This search finds the thickness of a film with (0001) faces that brings the minimum direct gap of SiO2 (P3_221) to 5.71 eV, with a tolerance of 0.01 eV. All runs were done with HSE06@PBE in GPAW. The structures used here were first relaxed with PBEsol. The tabulated values were then calculated on those fixed structures. Only the settings 5.4, 9.1, 12.7 and 16.3 Å can be used here, so any value in between has to be judged from these runs.

Starting at 12.7 Å, we obtain 5.79 eV. That is too high, and a single run does not tell us which way to move. A second run at 9.1 Å gives 5.71 eV. This falls inside the tolerance, so no further runs are needed. In total the search took two runs.